**Adjusting the pressure to set the volume per atom of CdS (zinc blende)**

At which pressure does the volume per atom of CdS (zinc blende) reach 24.448 Å³, within 0.040 Å³? We answer this with a series of rSCAN calculations in GPAW. Because the runs could be performed only at 0, 0.5, 1 and 2 GPa, the search for the wanted value is restricted to these settings.

We begin at 0 GPa, which yields 25.201 Å³. The value so far was too high. Because pressure lowers the volume per atom, the next run used 0.5 GPa, which gave 25.004 Å³. The straight line through the two latest points crosses the target at about 1.91 GPa, and the nearest available setting, 2 GPa, yields 24.448 Å³. This lies within the tolerance, so the search ends here.